# Search over biaxial strain in the (001) plane for the density of WMoO6 (P4mm)

Goal: find the biaxial strain in the (001) plane at which WMoO6 (P4mm) has a density of 5.80 g/cm³, within 0.01 g/cm³. We use LDA calculations in SIESTA. The data set covers -2, -1, 0, +1 and +2 % and no other settings.

The search begins at 0 %, with a result of 5.73 g/cm³. The last value was too low. It is known that stretching a crystal usually lowers its density. The next run therefore uses -1 %, and the result is 5.80 g/cm³. That is within the tolerance. In total the search took two runs.